**Search over the biaxial strain in the (001) plane for a desired minimum direct gap of AlGa2As3 (I-4m2)**

The question here is at which biaxial strain in the (001) plane the minimum direct gap of AlGa2As3 (I-4m2) reaches 1.16 eV, within 0.02 eV. We answer it with HSE06@PBE calculations in GPAW 26.7.0. Before these calculations, all structures were relaxed with PBE. We were able to run the calculations at 0, +1, +2 and +3 %, and at no other settings.

We begin at 0 %, which yields 1.32 eV.

Since the value from the first run is too high and that run already used the end of the range, every remaining candidate lies on one side. The next candidate, +2 %, gives 0.99 eV.

Based on a linear estimate through the last two runs, the target should lie at about +1.0 %. At +1 %, the nearest available setting, the result is 1.16 eV.

The search is therefore complete after three runs.